In this part I wanted to find out at which pressure the lattice parameter a of Hf3NbC4 (Pm-3m) reaches 4.5960 Å, within 0.0040 Å. To answer this I ran calculations with r2SCAN in the unnamed plane-wave code. I could only run the calculations at 0, 4, 8 and 16 GPa.

My first run, at 16 GPa, gave 4.5126 Å. Because pressure usually shortens the lattice parameters, and my value was too low, I tried 4 GPa next and obtained 4.5730 Å.

A straight line through the last two runs reaches the target at about −0.6 GPa. The nearest setting I could use was 0 GPa, and it gave 4.5956 Å. Because this result is within the tolerance of the target, I did not need any further runs.